Crystals that contain tin screened by shear modulus

Among 9 crystals that contain tin, one is sought whose shear modulus lies within 3 GPa of 26 GPa. Each candidate is calculated in turn with LDA in the unnamed code. The candidates and their mean nearest-neighbour distance, as obtained in earlier calculations, are set out below.

| candidate | mean nearest-neighbour distance (Å) |
|---|---|
| SrSn2PbO6 (P4/mmm) | 2.177 |
| NiAuSn8 (C222) | 2.687 |
| GeSn3Se2S6 (C2/m) | 2.497 |
| SrCaSn2O6 (P4/mmm) | 2.160 |
| CaSn2PbO6 (P4/mmm) | 2.161 |
| SiGeSn2 (Pmm2) | 2.528 |
| Sn2Pb2Se3S (I4/mmm) | 2.935 |
| Mn3Ge2Sn (P6/mmm) | 2.462 |
| Si3GeSnC3 (P3m1) | 1.944 |

Earlier results for crystals that contain tin show that those with a larger mean nearest-neighbour distance mostly have a lower shear modulus. This guides the choice of candidates. The search starts with SiGeSn2, which gives 33 GPa. The result exceeds the target. The next candidate therefore has a larger mean nearest-neighbour distance: NiAuSn8 (2.687 Å), which gives 27 GPa. The result matches the target of 26 GPa, so this crystal is the one looked for, found after two runs.